Tuning the density of GaAlP2 (R3m) through the biaxial strain in the (0001) plane

To find the biaxial strain in the (0001) plane at which GaAlP2 (R3m) attains a density of 3.084 g/cm³, within 0.008 g/cm³, we performed a series of PET-OMAD-S calculations with UPET. Since runs are possible only at 0, +1.2, +2.4 and +3.6 %, the answer is restricted to these values.

At 0 %, the initial run gives 3.246 g/cm³.

It is known that stretching a crystal usually lowers its density. As the current result was too high, this pointed to +1.2 % as the next setting, and the run there gave 3.189 g/cm³.

The straight line defined by the last two results crosses the target at approximately +3.4 %, so the next run was made at +3.6 %, the nearest available setting. It yields 3.079 g/cm³.

The result is thus within the tolerance, and the search concluded after three runs in total.